Task: find which of 11 crystals that contain cadmium has an effective hole mass of 0.140 mₑ, within 0.020 mₑ. Effective hole mass calculated one candidate at a time with WC in GPAW.

Earlier calculations give the following minimum direct gap for the candidates.

```
candidate,minimum direct gap (eV)
CdPbSe2 (P-4m2),1.01
Zn3CdSe3S (R3m),1.07
MgCd2Se3 (P3m1),0.92
Be3CdSe3S (R3m),2.53
Cd2HgF6 (P-3m1),1.95
CdS (wurtzite),1.06
BeCd2HgSe4 (Pmm2),0.40
Al2CdS4 (spinel),2.51
MgCd2S3 (P3m1),1.47
BeCdSi2As4 (I-4),1.15
MgCd2Te3 (P3m1),1.04
```

Guide for the search: in earlier results for crystals that contain cadmium, effective hole mass mostly rises with minimum direct gap, a larger minimum direct gap going with a larger effective hole mass.

The first candidate, MgCd2Se3, gives 0.240 mₑ.

Above target, so smaller minimum direct gap next: BeCd2HgSe4, minimum direct gap 0.40 eV, gives 0.150 mₑ.

That meets the target of 0.140 mₑ, so this crystal is the one looked for. Stopped after two runs.